Among 12 crystals of space group R-3m, you look for an elastic constant C44 of 45.3 GPa, with a tolerance of 6.0 GPa. The calculations run one by one in UPET with PET-OMAD-S. We start from known values. The next table gives the mean nearest-neighbour distance of each candidate from earlier work.

```
candidate,mean nearest-neighbour distance (Å)
NaSbTe2,3.1057
TaAgAs2,2.6882
Ca4Cu2PbBi,3.1115
Si2B13,1.7948
YScIn2N4,2.3175
Sc4InN5,2.2421
Ti3VC2N2,2.0894
LuTlSe2,2.9127
MgZrH6,1.9552
SrPb3Se2S2,3.0044
Zr2AlRh4Bi,2.6287
Hf2BC,2.3297
```

We pick candidates with a simple rule that holds for crystals of space group R-3m: a larger mean nearest-neighbour distance usually comes with a lower elastic constant C44. The first candidate is Hf2BC, and its elastic constant C44 comes out as 158.3 GPa. Since the value exceeds the target, Ca4Cu2PbBi comes next, with a larger mean nearest-neighbour distance of 3.1115 Å. It gives 21.4 GPa. A straight line through the last two results puts the target at a mean nearest-neighbour distance of about 2.9750 Å. Of the candidates left, SrPb3Se2S2 comes nearest with 3.0044 Å, and it gives 41.8 GPa. The value is close enough to 45.3 GPa, so this crystal is the answer.